At which strain along [100] under uniaxial stress does the uniaxial stress of MgZnO2 (Pmc2_1) reach 1.438 GPa, within 0.200 GPa? Calculations with PBEsol in VASP answer this. Calculations can be done for -1.6, -0.8, +0.8 and +1.6 % and for no other setting.

At -1.6 %, the first run yields -2.017 GPa. The value so far is too low. We know that more stretching needs more tensile stress. This points to +0.8 % as the next setting. It gives 0.953 GPa. The last step went the right way but not far enough. The next run goes further, to +1.6 %. It gives 1.898 GPa. The search ends without a match. Settings +0.8 % and +1.6 % are neighbours, and 1.438 GPa falls between their results. Neither lies within the tolerance. Closest is +1.6 %, which gives 1.898 GPa. Interpolating between the two results gives about +1.21 %.